This run series determines the pressure at which the density of CuAsF4 (Cmmm) reaches 4.79 g/cm³, within 0.02 g/cm³. Each run is a PBEsol calculation in VASP 6.6.1. Only the settings 0, 3, 6 and 9 GPa are available for runs.

Run one uses 9 GPa. It yields 4.92 g/cm³. The value so far is too high. Since pressure raises the density, the next setting is taken from the side this points to. That setting is 3 GPa. It gives 4.64 g/cm³. Fitting a straight line to the last two runs gives an estimate of 6.2 GPa. The run is made at 6 GPa, the nearest available setting. The result is 4.79 g/cm³. This meets the tolerance. The workflow ends the search.